It was to be found at which share of Ga replaced by Al the maximum zone-centre vibration frequency of GaBP2 (R3m) comes to 698.18 cm⁻¹, within 1.00 cm⁻¹. For this, calculations were run with PBE in the unnamed code. Only 0, 33.3, 66.7 and 100 % are available as settings for these runs.

At 100 %, the first run gave 696.24 cm⁻¹.

Since the first run already used an extreme setting and its value came out too low, the search could only continue in one direction. The next run was made at 33.3 %, which gave 706.68 cm⁻¹.

With the target between the results at 33.3 % and 100 %, the run at 66.7 %, lying between these, was made next and gave 701.74 cm⁻¹.

No setting was found that meets the tolerance. The target of 698.18 cm⁻¹ lies between the results for the neighbouring settings 66.7 % and 100 %, but neither is close enough. The closest is 100 %, with 696.24 cm⁻¹. A straight line between the two results reaches the target at about 88 %.